The task: among 13 crystals that contain chromium, find one whose band gap is 1.01 eV, within 0.05 eV. We run PBE in CP2K for one crystal at a time. Before these calculations, the structures had been relaxed with r2SCAN.

Here is the mean atomic mass of each candidate. These values are already known.

| candidate | mean atomic mass (u) |
|---|---|
| CrF2 (P2_1/c) | 30 |
| CrSi2 (P6_422) | 36 |
| CrPO4 (Cmcm) | 24 |
| Cr4Se3S3 (R3) | 54 |
| CrAsO4 (Cmcm) | 32 |
| ZrCrO3 (Pnma) | 38 |
| CrW2MoO12 (I4/mmm) | 44 |
| VCrO4 (Cmcm) | 28 |
| NaCrSe2 (R-3m) | 58 |
| CrWO6 (P4/mmm) | 41 |
| NbCrO4 (Cmcm) | 35 |
| CrNiO4 (Cmcm) | 29 |
| Cr2O3 (R-3c) | 30 |

We can lean on earlier results for crystals that contain chromium. In those, crystals with a higher mean atomic mass mostly had a smaller band gap. The choice follows this trend.

First up is CrSi2, with a band gap of 0.37 eV.

We are below the target. So we look for a lower mean atomic mass. VCrO4, at 28 u, gives 0.78 eV.

From the last two results, a straight line points to a mean atomic mass of roughly 24 u. We take CrPO4, with 24 u, as the closest. It gives 1.00 eV.

It meets the target within the tolerance. We have found our crystal.